Which of 11 crystals that contain antimony has an elastic constant C44 of 31.24 GPa, within 2.00 GPa? The elastic constant C44 is calculated for one candidate at a time with r2SCAN+SOC in the unnamed plane-wave code.

From earlier calculations, the volume per atom values are as follows.

\begin{tabular}{lr}
\hline
candidate & volume per atom (Å³) \\
\hline
AlIn2Sb3 (P-3m1) & 26.6 \\
Al4SbAsP2 (R3m) & 23.2 \\
Ga4SbAsP2 (R3m) & 22.9 \\
Ga7Sb3As4 (R3) & 25.2 \\
GaInSbAs (R3m) & 28.7 \\
InSb (rock salt) & 28.3 \\
VRuSb (half-Heusler) & 18.1 \\
Ga7Sb3P4 (R3) & 23.5 \\
NbRuSb (half-Heusler) & 19.5 \\
In4SbAsP2 (R3m) & 28.7 \\
TaRuSb (half-Heusler) & 19.4 \\
\hline
\end{tabular}

Among crystals that contain antimony, a larger volume per atom mostly goes with a lower elastic constant C44, according to earlier results. The search uses this.

The search starts with Ga4SbAsP2, which gives 40.99 GPa.

The value is above the target, so Ga7Sb3As4 comes next. Its volume per atom, 25.2 Å³, is larger, and its result is 36.79 GPa.

The straight line through the last two results reaches the target at a volume per atom of about 28.2 Å³, and InSb (28.3 Å³) is closest among those left. It gives 12.65 GPa.

From the last two points, a linear estimate points to a volume per atom of roughly 25.9 Å³. AlIn2Sb3, with 26.6 Å³, is the nearest candidate left. Its result is 31.85 GPa.

This is the crystal that was looked for, after four runs.